### Search over pressure for a chosen lattice parameter c of ZrWO5 (I4mm)

This search looks for the pressure at which the lattice parameter c of ZrWO5 (I4mm) equals 9.537 Å within 0.020 Å. Each run is a PBEsol calculation in Quantum ESPRESSO 7.5. The available settings are 0, 1.5, 3, 4.5 and 6 GPa. I cannot run the calculation at any other value.

My first run is at 0 GPa and gives 9.717 Å. So far the result has been too high. Pressure usually shortens the lattice parameters, which is why I chose 1.5 GPa for the next run. The result was 9.635 Å.

Drawing a straight line through the last two points, I expect the target at about 3.3 GPa. The run at 3 GPa, the nearest setting, gives 9.549 Å. The value is within the tolerance, which completes the search in three runs.